Finding the strain along [0001] under uniaxial stress at which Hg3Te2S (P3m1) reaches a chosen volume per atom

Our question concerns Hg3Te2S (P3m1): what strain along [0001] under uniaxial stress brings its volume per atom to 30.59 Å³, give or take 0.01 Å³? To find out, we run LDA calculations in Quantum ESPRESSO 7.5. Only -0.75, 0, +0.75 and +1.5 % are available as settings for the runs, and any answer must be chosen from among them.

The first calculation, at 0 %, yields 30.51 Å³. Since the value is too low and stretching a crystal usually gives it more volume, there is no need to test settings on the other side. The next run, at +0.75 %, produces 30.59 Å³. The result is within the accepted tolerance, so we can stop.